**Screening of crystals of space group Pmm2 that contain oxygen for a target bulk modulus**

Among 10 crystals of space group Pmm2 that contain oxygen, a crystal with a bulk modulus of 143.2 GPa (tolerance 5.0 GPa) was sought. Each candidate was calculated in turn with PBEsol in GPAW. The table below records the formation energy of each candidate, as obtained in earlier calculations.

| candidate | formation energy (eV/atom) |
|---|---|
| ScCuTeO | -1.41 |
| BaHf2PbO6 | -2.98 |
| BaZr2PbO6 | -2.96 |
| YAgSO | -1.68 |
| SrTi2PbO6 | -2.80 |
| CaTi2PbO6 | -2.77 |
| BaZr2SnO6 | -2.94 |
| RbYTeO | -1.78 |
| NaYSO | -2.08 |
| ZrHfTeO3 | -2.66 |

The candidates were ordered using a trend found in earlier results for crystals of space group Pmm2 that contain oxygen: those with a higher formation energy mostly had a lower bulk modulus. Run one was done for SrTi2PbO6 and gave 127.5 GPa. The value was below the target. BaHf2PbO6 followed, with a lower formation energy of -2.98 eV/atom, and yielded 158.6 GPa. A linear estimate from the last two results placed the target near a formation energy of -2.89 eV/atom. The closest remaining candidate, BaZr2SnO6 at -2.94 eV/atom, returned 134.0 GPa. With the result too low, the search moved to a lower formation energy: BaZr2PbO6 (-2.96 eV/atom), which gave 143.7 GPa. This crystal satisfied the criterion, and the search was closed.